### Screening crystals that contain tin for a chosen density

The problem is to find which of 10 crystals that contain tin has a density of 4.649 g/cm³, within 0.200 g/cm³. The density is calculated with r2SCAN in VASP 6.6.1, for one candidate at a time.

Each candidate's mean atomic mass is known already, and the table below lists it.

```
candidate            mean atomic mass (u)
SiSnPb2Sb4 (I-4)                    131.0
InW6Sn (Pm-3)                       167.1
Si5Sn3C4 (Pm)                        45.4
GeSn (R3m)                           95.7
Cs2GeSnBr6 (P4/mmm)                  93.7
SnBiSbTe4 (I-4m2)                   137.1
CaSnN2 (R-3m)                        46.7
Hf2SnPbO6 (Amm2)                     77.9
SiSn (Pmm2)                          73.4
In4Au3Sn2 (P-3m1)                   143.1
```

Earlier results for crystals that contain tin show that those with a higher mean atomic mass mostly have a higher density as well. This guides the choice of the next candidate.

1. The first candidate is InW6Sn. Its density comes out as 16.586 g/cm³.
2. Too high a value calls for a lower mean atomic mass. The next candidate is Si5Sn3C4, at 45.4 u, and it yields 4.683 g/cm³.

This meets the requirement, and the search is complete after two runs.